This study seeks the pressure that brings the mean nearest-neighbour distance of TaVSe5 (I4mm) to 2.318 Å, within 0.002 Å, by means of PBE calculations with SIESTA. Runs could be performed exclusively at 1, 2, 3 and 4 GPa, and no intermediate settings were considered.

An initial calculation at 1 GPa yields 2.361 Å.
The value obtained so far is too high. Since pressure usually brings the atoms closer together, the next run used 2 GPa, which gave 2.345 Å.
A linear estimate from the last two runs gives about 3.7 GPa. The nearest setting that can be used is 4 GPa, yielding 2.318 Å.
This value lies within the tolerance, and the search therefore ends after three runs.